Biaxial strain in the (11-20) plane required for a target volume per atom of In7As6P (R3)

The biaxial strain in the (11-20) plane is sought at which In7As6P (R3) has a volume per atom of 28.09 Å³ within 0.07 Å³. Each run is a GFN1-xTB calculation in tblite. Calculations are available only at -1.5, 0, +1.5 and +3 %.

The search begins at 0 %, giving 27.87 Å³. The current value is too low. It is known that stretching a crystal usually gives it more volume, so the search moves to +1.5 % and obtains 28.23 Å³. The search ends without a match. Settings 0 % and +1.5 % are neighbours whose results bracket 28.09 Å³, yet both fall outside the tolerance. Closest is +1.5 %, at 28.23 Å³, and a straight line between the two results meets the target near +0.9 %.